The aim is to find which of 12 crystals that contain tellurium has a density of 5.345 g/cm³, within 0.080 g/cm³. The density is calculated with LDA in SIESTA 5.4.2, one candidate at a time. The mean atomic mass of each candidate is known beforehand and appears in the table below.

```
candidate     structure  mean atomic mass (u)
Sn2TeS3          Pmc2_1                 76.87
Cd3Te2Se           Imm2                111.90
Au2HgSiTe4        I-42m                141.63
Al4TeSeS2          P3m1                 47.33
GeSnTeS             R3m                 87.75
ZrHfTe2Se2           Pm                113.81
BiSb3Te6            R3m                133.99
Cd4TeSe2S            Cm                 95.91
In2Te3             R-3m                122.49
Ga2TeSe            P3m1                 86.50
GaAgTeSe            R3m                 96.04
Zn2Cd4Te3Se3       P3m1                100.01
```

Earlier results for crystals that contain tellurium show that those with a higher mean atomic mass mostly have a higher density. This trend guides the choice of the next candidate.

Starting with Cd4TeSe2S, we obtain 5.716 g/cm³. Since the last result is too high, GeSnTeS is chosen next for its lower mean atomic mass of 87.75 u. The calculation gives 5.869 g/cm³. The calculation for GeSnTeS did not follow the rule of thumb, as its result lies further from the target. The mean atomic mass is thus only a rough guide, and the search proceeds. To bring the value down toward the target, we move to a lower mean atomic mass with Sn2TeS3, whose mean atomic mass is 76.87 u. Its result is 5.297 g/cm³. This crystal meets the requirement, and the search is complete after three runs.